## Finding the biaxial strain in the (001) plane at which GaFe2Sb (P2_1) reaches a target density

At which biaxial strain in the (001) plane does the density of GaFe2Sb (P2_1) come to 8.71 g/cm³, within 0.01 g/cm³? This was determined from PBE calculations in Quantum ESPRESSO. Within this study, runs can be made at -2.4, -1.6, -0.8 and 0 % and at no other setting.

At 0 %, the initial calculation yields 8.59 g/cm³. At this stage the result was too low. It is known that stretching a crystal usually lowers its density, so −1.6 % was chosen next, giving 8.74 g/cm³. Bracketed between −1.6 % and 0 %, the target was approached with a run at −0.8 %, which gives 8.67 g/cm³. The search ended without a match. Although the target of 8.71 g/cm³ falls between the results for −1.6 % and −0.8 %, which are adjacent settings, both lie outside the tolerance. Of the two, −1.6 % comes closest (8.74 g/cm³). A straight line between them reaches the target at roughly −1.26 %.